# Search among crystals that contain tellurium for a target bulk modulus

Target: bulk modulus of 70 GPa, tolerance 1 GPa. Candidates: 12 crystals that contain tellurium. Method: Stillinger-Weber. Program: LAMMPS. Calculations are made one candidate at a time. Earlier calculations give the following values of mean nearest-neighbour distance for the candidates.

```
candidate             mean nearest-neighbour distance (Å)
Zn5Te4S (R3m)                                      2.5479
Zn4TeSeS2 (R3m)                                    2.4169
Zn2Cd2TeSe2S (P31m)                                2.4994
Hg7Te5Se2 (Cm)                                     2.7154
ZnCd3Te2S2 (Pm)                                    2.5201
ZnHg3Te2Se2 (Pm)                                   2.6168
Zn2HgTe3 (I-4m2)                                   2.6731
Zn2CdTe2S (Cm)                                     2.4983
Zn4Hg4TeSe3S4 (P3m1)                               2.4403
Cd4Hg4Te3Se4S (R3m)                                2.6334
Zn6HgTe7 (R3m)                                     2.6487
Zn6Te5S (Cm)                                       2.5443
```

Selection rule, valid for crystals that contain tellurium: a larger mean nearest-neighbour distance mostly indicates a lower bulk modulus, according to earlier results.

1. Run 1, Zn2CdTe2S: 68 GPa.
2. To raise the result, Zn4Hg4TeSe3S4 is chosen, whose mean nearest-neighbour distance is smaller (2.4403 Å). Its value is 70 GPa.

This is the crystal that was looked for. No further candidates are examined.